This example asks at which share of Pb replaced by Mg the Young's modulus of PbSe (rock salt) equals 64.7 GPa, to within 2.0 GPa. We answer it by calculations in UPET 0.3.1 with PET-OMAD-S. Calculations are available only at the following settings: 0, 25, 75 and 100 %.

At 100 %, the first calculation gives 103.8 GPa. Since the first run already sat at one end of the range of settings and its value was too high, the remaining candidates all lie on one side of it. Of these, 25 % comes next, and it gives 65.7 GPa. This lies close enough to the target, and we stop here.